The minimum direct gap of MgTa2O6 (P4_2/mnm) as a function of the thickness of a film with (001) faces

The question is at which thickness of a film with (001) faces the minimum direct gap of MgTa2O6 (P4_2/mnm) reaches 4.718 eV, within 0.010 eV. Calculations with HSE06@PBE in GPAW provide the answer. All calculations start from geometries that had been relaxed with PBEsol. Only the settings 4.6, 9.2, 13.8 and 18.4 Å can be examined, as the runs are restricted to these values.

The search begins at 9.2 Å, where the value is 4.594 eV.

Since the value falls short of the target and one run gives no indication of direction, the next calculation is placed at 18.4 Å, yielding 4.713 eV.

This is close enough to the target of 4.718 eV, and the search ended after two runs.